AlInS3 (Cm): adjusting strain along [010] under uniaxial stress to reach a prescribed minimum direct gap

The question addressed is which strain along [010] under uniaxial stress brings the minimum direct gap of AlInS3 (Cm) to 1.642 eV, within 0.007 eV. Answers are obtained from revPBE+D3(BJ) calculations carried out in CP2K 2026.2. Calculations are available only at the following settings: -3, -2, -1 and 0 %.

At −3 %, the initial calculation yields 1.625 eV. The first run lay at the limit of the available settings, and its value is too low. Of the settings left, −2 % is taken next. The result is 1.660 eV. The adjacent settings −3 % and −2 % enclose the target of 1.642 eV between their results, and no further setting lies between them. Neither result is within the tolerance. The closest result is that of −3 %, 1.625 eV, and a straight line between the two reaches the target near −2.5 %.